## Worked example: the biaxial strain in the (100) plane at which Co3NiSi4 (P2_1) reaches a given volume per atom

Here the biaxial strain in the (100) plane is varied until the volume per atom of Co3NiSi4 (P2_1) lies within 0.030 Å³ of 11.000 Å³. Every run uses PBE and the program VASP 6.6.1. We are restricted to the settings 0, +1.5, +3 and +4.5 %, since runs are possible at these and at no others.

A first calculation at +1.5 % yields 11.188 Å³.

It is known that stretching a crystal usually gives it more volume. With the present result too high, that points us towards 0 %, and the calculation there gives 10.993 Å³. This is within the tolerance, so the search stops here.